From a pool of 12 crystals of space group Cm, one candidate at a time is calculated with PW91 in Quantum ESPRESSO, with the goal of finding a band gap of 1.1 eV to within 0.1 eV. Structural relaxation was carried out beforehand at the PBE level. The table below lists the previously known mean atomic mass of each candidate.

```
candidate   mean atomic mass (u)
Sc2Ge2Te5                   97.0
Sc2AlIn3N6                  45.4
GaInP2                      61.6
Si4Ge5Sn                    59.4
Mg6Te5S                     68.0
GaInO3                      46.5
TaW5N6                      98.7
Zn6Te5S                     88.5
Cd6Te5S                    112.0
Y3Sc2InN6                   46.3
AlGaO3                      28.9
Hg6Te5S                    156.1
```

The choice of candidates is guided by the observation, from earlier results for crystals of space group Cm, that a higher mean atomic mass tends to coincide with a smaller band gap. The initial calculation, for Si4Ge5Sn, returns a band gap of 0.3 eV. With the value too low, a lower mean atomic mass is sought, and AlGaO3 (28.9 u) is selected. It returns 3.0 eV. From a linear estimate through the last two points, the target should lie at a mean atomic mass of approximately 50.4 u. We therefore calculate GaInO3 (46.5 u), the nearest remaining candidate, obtaining 1.1 eV. The target is reproduced within the tolerance, and this crystal is accordingly selected.